Search across 13 crystals that contain zirconium. Target mean nearest-neighbour distance: 2.15 Å ± 0.03 Å. Each candidate is run with PBEsol in VASP. Candidates with their known mean atomic mass:

| candidate | mean atomic mass (u) |
|---|---|
| MgZrN2 (Ima2) | 35.89 |
| ZrTiNb4N6 (C2) | 49.56 |
| ZrHf3Si4Se4 (I4mm) | 87.91 |
| Zr4W3N7 (C2/m) | 72.46 |
| KLaZrHfO6 (F-43m) | 54.37 |
| Zr3HfS8 (P4/mmm) | 59.05 |
| Zr2GePbO6 (P4/mmm) | 55.83 |
| ZrTiSi2O8 (P1) | 26.94 |
| ZrHfS4 (P2_1/m) | 66.33 |
| Zr3W2N5 (P-6m2) | 71.14 |
| ZrTe2 (Pa-3) | 115.47 |
| ZrHf2GeO8 (P-42m) | 54.07 |
| Zr5C2N3 (C2/m) | 52.22 |

For crystals that contain zirconium, a higher mean atomic mass has mostly gone with a larger mean nearest-neighbour distance in earlier results. That trend steers the selection.

Zr2GePbO6 is run first and gives 2.22 Å.

The result is above target, so Zr5C2N3, with a lower mean atomic mass of 52.22 u, is next. It gives 2.29 Å.

Zr5C2N3 breaks the rule of thumb. Other factors besides mean atomic mass matter here. Result too high. Next candidate ZrTiNb4N6, mean atomic mass 49.56 u, lower than before. Result 2.14 Å.

The result is close enough to 2.15 Å, so this crystal is the one. Search finished.